Which of the crystals that contain bismuth has the wanted density

This section describes a search among 10 crystals that contain bismuth for a density of 10.5 g/cm³, allowing 0.2 g/cm³. Candidates are calculated one at a time with PET-MAD-S 1.6 in UPET. As a guide, the following table lists the known mean atomic mass of each candidate.

\begin{tabular}{lrr}
\hline
candidate & structure & mean atomic mass (u) \\
\hline
La4BiSb & I4mm & 147.73 \\
Ca4NbBiS8 & C2/m & 51.33 \\
Ag2AuBi & F-43m & 155.42 \\
BiSb & zinc blende & 165.37 \\
AlGa2InBiSbAs2 & Pm & 95.23 \\
Zr2Rh2BiSb & R3m & 119.83 \\
BaCdBiF & P4/nmm & 119.43 \\
Ge2BiSb3Te8 & R3m & 124.31 \\
AlGaBiN & Pmm2 & 79.92 \\
Lu4Bi3P & Pm-3m & 169.72 \\
\hline
\end{tabular}

The search is guided by a trend seen in earlier results for crystals that contain bismuth, namely that those with a higher mean atomic mass mostly also have a higher density.

1. The search opens with Ge2BiSb3Te8, which gives 6.8 g/cm³.
2. Since the value is too low, we choose BiSb, which has a higher mean atomic mass of 165.37 u. The calculation yields 6.1 g/cm³.
3. With BiSb the value moves away from the target, which shows that the mean atomic mass is not the only factor. We carry on with the search. To raise the value, the next candidate is Lu4Bi3P, with a higher mean atomic mass, namely 169.72 u. Its result is 10.4 g/cm³.

This value lies within the tolerance of the target, so this crystal is the one we were looking for.